Which of 10 crystals that contain indium has a formation energy of -1.89 eV/atom, within 0.10 eV/atom? We calculate the formation energy one candidate at a time with r2SCAN in the unnamed code. For guidance, the known mean atomic mass of every candidate is listed here.

```
candidate             mean atomic mass (u)
Sc3Ga4InO12 (C2/m)                    36.0
InNi2As (Pmn2_1)                      76.8
Ga5InAs3P3 (P31m)                     65.1
Ti2InC (P6_3/mmc)                     55.6
InCuTeS (P1)                          84.5
AlIn3B2Sb6 (C222)                     93.6
Ga3InAs4 (Amm2)                       78.0
In3NiCu (P3m1)                        93.3
ScInO3 (Pmn2_1)                       41.6
Al3In3Sb2AsP3 (Amm2)                  69.7
```

For crystals that contain indium, earlier results mostly pair a higher mean atomic mass with a higher formation energy. Candidates are picked with this in mind.

1. The first candidate is InNi2As, with a formation energy of -0.25 eV/atom.
2. With the result too high, we turn to ScInO3, which has a lower mean atomic mass (41.6 u). Result: -2.65 eV/atom.
3. A straight line through the last two results puts the target at a mean atomic mass of about 52.7 u. Of the candidates left, Ti2InC comes nearest with 55.6 u, and it gives -0.83 eV/atom.

Of all the crystals tried in three runs, ScInO3 came closest, at -2.65 eV/atom. The results and the rule guiding the search point to a mean atomic mass between 41.6 u and 55.6 u for the wanted crystal, yet no untried candidate lies in that window, so the search stops without a match.